What pressure gives Ga2S3 (R-3m) the lattice parameter c we want?

The aim is to find the pressure that gives Ga2S3 (R-3m) a lattice parameter c of 25.15 Å, within 0.08 Å. This is worked out with a series of calculations using r2SCAN+D3(BJ) in VASP. Results can be obtained for 0, 1.5, 3, 4.5 and 6 GPa and nothing in between.

A first calculation at 0 GPa yields 26.16 Å.

The value so far is too high. Since pressure usually shortens the lattice parameters, the next setting to try is 3 GPa, which gives 25.12 Å. This meets the target of 25.15 Å within the tolerance, so no further runs are needed. In all, the search took two runs.